# Finding the share of As replaced by P that gives GaAs (zinc blende) a chosen shear modulus

The task: find the share of As replaced by P at which GaAs (zinc blende) has a shear modulus of 42.94 GPa, to within 0.60 GPa. We compute with PBE in VASP 6.6.1. The set of possible settings consists of 0, 25, 50, 75 and 100 % and nothing in between.

The search begins at 100 %, which gives 52.04 GPa. We start at the end of the available settings, and the value comes out too high. The remaining settings all lie on one side, so we take 50 % next and find 45.64 GPa. The linear estimate from the last two runs points to about 29 %. We run at 25 %, the closest available setting, and obtain 43.14 GPa. This matches the target 42.94 GPa within the tolerance, so no further run is needed. The search uses three runs.